The task is to find, among 12 crystals that contain bismuth, one whose volume per atom equals 10.7 Å³ to within 0.6 Å³. Candidates are calculated one after another with vdW-DF-cx, using SIESTA 5.4.2. Each candidate's mean atomic mass is known from the outset and appears in the table below.

| candidate | structure | mean atomic mass (u) |
|---|---|---|
| Pd2BiSb | P-6m2 | 135.90 |
| BiSbSe3 | R3m | 113.53 |
| BiSbO4 | Cmmm | 65.79 |
| GaInBiI | P6_3mc | 130.11 |
| Bi2S2O | P4/nmm | 99.62 |
| LaAl2BiO6 | P4_2/mcm | 49.78 |
| LiBiSO | P4/nmm | 65.99 |
| Pb2BiSbS6 | C2/m | 93.75 |
| Pd2BiAs | P-6m2 | 124.19 |
| ScFeBi2O6 | C2/m | 61.48 |
| InBiSeO2 | I4mm | 86.95 |
| AlFeBi2O6 | C2/m | 59.68 |

The choice of candidates is guided by a trend seen in earlier results for crystals that contain bismuth, in which a higher mean atomic mass is mostly accompanied by a larger volume per atom.

Beginning with GaInBiI, the volume per atom is found to be 36.8 Å³. The last result lies above the target, which points to a crystal with a lower mean atomic mass. LaAl2BiO6, at 49.78 u, produces 10.9 Å³. This crystal is therefore the one sought, and the search ends here.